**A target electron affinity among films that contain aluminium**

Which of 10 films that contain aluminium has an electron affinity of 2.8 eV, within 0.1 eV, is determined by calculating the electron affinity for one candidate at a time with LDA in CP2K. The geometries used here were obtained from an earlier relaxation with PBE. For each candidate, the band gap has been obtained in earlier calculations. The values are as follows.

```
candidate          crystal structure    film  band gap (eV)
Al2Ga2AsP3(11-20)                R3m   5.9 Å          0.439
ScAlO3(001)                     C2/m  12.8 Å          3.696
AlTlAsP(010)                      Pm  18.7 Å          0.499
Al3SbAsP(11-20)                 P3m1   4.1 Å          1.873
AlGaIn3As3N2(010)                 Cm   7.8 Å          0.662
AlInO3(11-20)                    R3c   5.2 Å          1.375
AlBSbAs(11-20)                   R3m   7.8 Å          0.304
Al2CS(11-20)                     R3m  10.4 Å          0.836
Al2O3(0001)                     R-3c   8.7 Å          4.731
YAlN2(11-20)                     R3m   6.8 Å          1.386
```

For films that contain aluminium, earlier results indicate that the electron affinity is mostly smaller where the band gap is larger. Candidates are chosen accordingly. The first candidate is AlGaIn3As3N2(010), with a calculated electron affinity of 4.5 eV. A larger band gap is sought because the last value is too high. The candidate ScAlO3(001) (3.696 eV) is taken and gives 2.8 eV. This crystal is therefore the one sought, and the search ends after two runs.